Exercise: at which pressure does the density of AlB7P8 (Pmm2) reach 2.346 g/cm³, within 0.020 g/cm³? We answer this with rev-vdW-DF2 calculations in Quantum ESPRESSO. Consider only 0, 1, 2 and 4 GPa, since runs at any other setting are not possible here.

The first run, at 1 GPa, gives 2.228 g/cm³. The value so far is too low. Since pressure raises the density, the next setting is 2 GPa. It gives 2.291 g/cm³. The value moved toward the target but did not reach it, so we continue to 4 GPa. The result is 2.396 g/cm³. The settings 2 GPa and 4 GPa are neighbours, and the target 2.346 g/cm³ lies between their results, but neither result is within the tolerance. The closer of the two is 4 GPa, with 2.396 g/cm³. Linear interpolation between the two results reaches the target at about 3.0 GPa.